Matching a required change in volume per atom within a set of cadmium-doped crystals

Among 12 cadmium-doped crystals, a crystal with a change in volume per atom of 4.567 % (tolerance 0.200 %) was sought. Each candidate was calculated in turn with PBEsol in the unnamed code.

The table below records the distance to the site's neighbours of each candidate, as obtained in earlier calculations.

```
candidate,crystal structure,defect,mean distance to neighbours (Å)
Ge2BiSbTe5,Cm,"Cd-doped, cell of 36 atoms",3.010
Ga3AsP2,Cmc2_1,"Cd-doped, cell of 24 atoms",2.503
InAg6Sn,P4/mmm,"Cd-doped, cell of 32 atoms",2.924
ZnWO4,P2/c,"Cd-doped, cell of 24 atoms",2.227
Cu2SiS3,Cmc2_1,"Cd-doped, cell of 36 atoms",2.504
BaSi2,Pnma,"Cd-doped, cell of 24 atoms",2.873
AlGa2P3,P3m1,"Cd-doped, cell of 36 atoms",2.492
Li2AlGaO4,C222_1,"Cd-doped, cell of 32 atoms",2.246
NaLi4F5,I4/mmm,"Cd-doped, cell of 50 atoms",2.365
ZnInAsSe,R3m,"Cd-doped, cell of 28 atoms",2.662
AlGaAsN,P3m1,"Cd-doped, −1% biaxial strain in the (0001) plane, cell of 36 atoms",2.162
AlPd,CsCl type,"Cd-doped, cell of 32 atoms",2.752
```

Among cadmium-doped crystals, earlier data showed distance to the site's neighbours and change in volume per atom mostly moving in opposite directions: a larger distance to the site's neighbours usually meant a smaller change in volume per atom. Candidates were picked accordingly.

1. The search started with Cd-doped Ge2BiSbTe5, which gave -0.636 %.
2. Too low. The next candidate, Cd-doped Li2AlGaO4, had a smaller distance to the site's neighbours (2.246 Å) and gave 4.704 %.

This crystal satisfied the criterion, and the search was closed.